The formation energy should be −0.24 eV/atom, within 0.04 eV/atom. Candidates: 11 crystals of space group Pmm2 that contain ruthenium, calculated in turn with PBEsol in CP2K.

Each candidate's mean atomic mass is known in advance, as follows:

```
candidate    mean atomic mass (u)
Ni3Pd2PtRu2                    98
Ru2AsTe                       101
CuRu3                          92
CoRu3                          91
RhRu3                         102
TaNbCo5Ru                      84
TiNi3Ru3W                      89
Al4Ni2IrRu                     65
IrRu3                         124
Al4NiRhRu2                     59
TiTaCo5Ru                      78
```

In earlier results for crystals of space group Pmm2 that contain ruthenium, mean atomic mass and formation energy mostly rise together: a higher mean atomic mass goes with a higher formation energy. The next candidate is chosen on that basis.

Starting with IrRu3: −0.04 eV/atom. Too high, so a crystal with a lower mean atomic mass is next: Ru2AsTe (mean atomic mass 101 u). It gives 0.14 eV/atom. Ru2AsTe went the wrong way despite its mean atomic mass, so the mean atomic mass alone does not decide. Continuing. To bring the value down, TaNbCo5Ru is chosen for its lower mean atomic mass (84 u). Result: −0.17 eV/atom. A straight line through the last two results puts the target at a mean atomic mass of about 80 u. Nearest remaining: TiTaCo5Ru (78 u), which gives −0.23 eV/atom. The result is close enough to −0.24 eV/atom, and the search ends with this crystal.